## Share of N replaced by P and the mean nearest-neighbour distance of BN (single layer)

This part of the data set records a search for the share of N replaced by P that brings the mean nearest-neighbour distance of BN (single layer) to 1.645 Å, to within 0.020 Å, using calculations with PBE in GPAW. Runs can be carried out at 0, 25, 50, 75 and 100 % and at no other settings.

The first run, at 0 %, gives 1.450 Å. The search began at one end of the settings, where the result turned out too low. Only one direction was left open after that, and the following run, at 25 %, gave 1.518 Å.

A straight line through the last two runs reaches the target at about 72 %. The nearest available setting is 75 %, and the run there gives 1.650 Å. As this lies within the tolerance of the target, the search ended at this point.

The table below lists every run described above in the order in which it was carried out.

| share replaced (%) | mean nearest-neighbour distance (Å) |
|---|---|
| 0 | 1.450 |
| 25 | 1.518 |
| 75 | 1.650 |